### Which of the crystals that contain lanthanum has the wanted density of states near the Fermi level

Which crystal, of 11 crystals that contain lanthanum, reaches a density of states near the Fermi level of 0.7 states/eV per atom, within 0.1 states/eV per atom? Candidates are calculated singly with PBEsol in Quantum ESPRESSO. Each candidate's volume per atom is already known from earlier calculations, as listed below.

```
candidate           volume per atom (Å³)
La6ZnGeC2 (P4/mmm)                26.434
La2AlRuO6 (I4/m)                  11.407
LaPd3 (Cu3Au type)                17.934
NaLaTi2S6 (P4/mmm)                20.640
LaZnTl (P6_3/mmc)                 25.021
LaO (rock salt)                   16.458
CaLaBi (I4/mmm)                   31.876
LaTe (rock salt)                  32.597
La2MnCoSi2 (P-4m2)                19.305
NaLaTa2O6 (P4/mmm)                12.771
La6InCdC2 (P4/mmm)                27.529
```

For crystals that contain lanthanum, earlier results link a larger volume per atom to a higher density of states near the Fermi level in most cases, which helps pick the next candidate. The first candidate is NaLaTa2O6, with a density of states near the Fermi level of 0.3 states/eV per atom. That is too low, so the next candidate has a larger volume per atom: NaLaTi2S6, at 20.640 Å³. It gives 0.2 states/eV per atom. NaLaTi2S6 goes against the rule of thumb: its result lies further from the target. The volume per atom alone does not decide. The search goes on. Since the value is too low, LaTe is tried next for its larger volume per atom of 32.597 Å³. It gives 0.6 states/eV per atom. This is the crystal that was looked for, so the search ends.